We searched among 12 crystals that contain gallium for one with a bulk modulus of 95.23 GPa, within 6.00 GPa, calculating the bulk modulus of one candidate at a time with PBEsol in the unnamed plane-wave code.

Earlier calculations had given the volume per atom for every candidate. These values are collected in the following table.

| candidate | structure | volume per atom (Å³) |
|---|---|---|
| Ga2AsN | P3m1 | 16.6 |
| Sc2Zn2GaInO8 | Cm | 12.0 |
| Ga2CoCu | Heusler | 12.2 |
| Ga3In4As7 | R3m | 25.8 |
| TaGaO4 | I4_1/amd | 11.0 |
| Ga7InSb8 | F-43m | 29.3 |
| AlGa2In3As3P3 | Cm | 24.0 |
| Ga2CuIr | P4/mmm | 13.4 |
| Sc3GaIn2N6 | P3m1 | 14.0 |
| ScGaN2 | R-3m | 10.3 |
| GaCuO2 | R-3m | 10.9 |
| SrGa3Pt | I4mm | 20.1 |

Among crystals that contain gallium, earlier results showed that the bulk modulus was mostly lower where the volume per atom was larger. The search followed this trend. Starting with TaGaO4, we found a bulk modulus of 248.72 GPa. Being too high, the result led to the choice of Ga3In4As7, a crystal with a larger volume per atom of 25.8 Å³, which yielded 59.77 GPa. Drawing a straight line through the last two results, we estimated that the target lay at a volume per atom of about 23.0 Å³. The closest remaining candidate was AlGa2In3As3P3 (24.0 Å³), which gave 66.91 GPa. The linear estimate from the last two runs was a volume per atom of about 16.9 Å³. Among the crystals left, Ga2AsN, at 16.6 Å³, was nearest, and its calculation gave 97.09 GPa. The result was within the tolerance of the target, which identified this crystal as the one sought.